This entry records the search for the share of Te replaced by S at which the heat capacity at 300 K of BeTe (zinc blende) reaches 20.3 J/(K·mol of atoms), within 0.1 J/(K·mol of atoms). Each run is a PBEsol calculation performed in VASP. Calculations are available only at the following settings: 0, 25, 50, 75 and 100 %.

Starting at 50 %, the value obtained is 19.8 J/(K·mol of atoms). The result lies below the target. To establish the direction of the trend, a second run is performed at 0 %, with the result 20.6 J/(K·mol of atoms). A straight line through the last two runs reaches the target at about 19 %. The nearest available setting is 25 %, which gives 20.3 J/(K·mol of atoms). The deviation from the target is within the tolerance, and the search stops here.